My aim was to find a crystal among 9 crystals of four elements with an effective hole mass of 1.83 mₑ, allowing a deviation of 0.10 mₑ. Each candidate was calculated separately with optB88-vdW in VASP 6.6.1. All structures were taken from an earlier relaxation with PBE. For each candidate, the band gap is known from earlier calculations, as shown in the following table.

| candidate | structure | band gap (eV) |
|---|---|---|
| Sc2AsPO8 | I-4m2 | 3.798 |
| Li2WSnO6 | R3 | 2.583 |
| Zn5CdSe3S3 | P3m1 | 1.029 |
| Be2CdHgSe4 | P3m1 | 0.534 |
| Li2ZnSnS4 | I-4 | 2.081 |
| SrMg2CdH8 | P-3m1 | 1.944 |
| SiGePbO6 | P2 | 1.438 |
| TiSnPb2O6 | Pmm2 | 1.903 |
| Sc2Al3BN6 | P3m1 | 2.267 |

Among crystals of four elements, a larger band gap mostly goes with a larger effective hole mass, according to earlier results. This helped me decide which candidate to try.

1. The search started with TiSnPb2O6, whose effective hole mass turned out to be 0.64 mₑ.
2. To bring the result up, I went to Li2WSnO6, which has a larger band gap (2.583 eV). Its result was 2.93 mₑ.
3. A straight line through the last two results puts the target at a band gap of about 2.256 eV. Of the candidates left, Sc2Al3BN6 (2.267 eV) comes nearest, and it gave 1.39 mₑ.

In the end, the search gave no crystal in the range I needed. My results and the search rule placed the wanted band gap between 2.267 eV and 2.583 eV, and none of the candidates still open to me has a value there. The nearest result I obtained belongs to Sc2Al3BN6, with 1.39 mₑ.